Target: a band gap of 5.807 eV ± 0.100 eV, among 11 crystals that contain boron. Each band gap is calculated individually with PBE in SIESTA. The mean nearest-neighbour distance of each candidate is known from earlier calculations:

```
candidate   structure  mean nearest-neighbour distance (Å)
AlBO3            R-3c                                1.502
Sr2BIN2          R-3m                                2.118
MgB2           P6/mmm                                2.028
Ta6Si2B         P-62m                                2.559
GaBO3            R-3c                                1.517
AlBP2           P-4m2                                2.137
LaPd3B          Pm-3m                                2.393
Lu2CoRu5B4       Cmmm                                2.294
In2BSb2As        P3m1                                2.501
InBO3            R-3c                                1.555
InB2PN2            Cm                                1.592
```

Earlier results for crystals that contain boron show that those with a larger mean nearest-neighbour distance mostly have a smaller band gap. This guides the choice of the next candidate.

First, InBO3 is calculated, giving a band gap of 2.510 eV. Too low. The next candidate, AlBO3, has a smaller mean nearest-neighbour distance of 1.502 Å and gives 5.806 eV. With this result, the sought crystal is found and the search is complete.